The band gap across crystals that contain antimony and the search for a desired value

Which of 10 crystals that contain antimony attains a band gap of 3.160 eV, within a tolerance of 0.050 eV? Candidates are calculated in turn, at the r2SCAN level in GPAW.

The following table lists the known mean atomic mass of all candidates.

| candidate | mean atomic mass (u) |
|---|---|
| YSbO4 (I4_1/amd) | 46 |
| GaSb (I-4m2) | 96 |
| Al5In3Sb3As2P3 (Pm) | 68 |
| In6SbAs4P (Pm) | 95 |
| ZnAlSbS (R3m) | 62 |
| Mn4Co8Pb3Sb (Pm-3m) | 90 |
| Ag12Sn3Sb (Pmm2) | 111 |
| ZrCoSb (half-Heusler) | 91 |
| Ag6SbPS6 (R3) | 71 |
| AlIn3Sb2P2 (C2) | 85 |

The choice is guided by earlier results for crystals that contain antimony, in which the band gap is mostly smaller where the mean atomic mass is higher.

Starting with Ag12Sn3Sb, one obtains a band gap of 0.000 eV. As the result falls short of the target, the next candidate should have a lower mean atomic mass. YSbO4, with 46 u, yields 3.176 eV. This is the crystal that was sought, and the search ends after two runs.